The pressure at which LiTaO3 (R-3c) reaches a target lattice parameter c

We determine the pressure for which the lattice parameter c of LiTaO3 (R-3c) equals 13.50 Å within 0.02 Å, and we do so by running PBE calculations in the unnamed code. Our runs are limited to the settings 0, 4, 8, 12 and 16 GPa.

The search starts at 0 GPa, where the result is 13.81 Å. The current value is too high, and pressure usually shortens the lattice parameters. The next setting is therefore 8 GPa. It returns 13.60 Å. We fit a straight line to the last two runs and find the target at roughly 11.8 GPa. Running at 12 GPa, the nearest available setting, gives 13.51 Å. This result, 13.51 Å at 12 GPa, lies close enough to 13.50 Å, and we stop after three runs.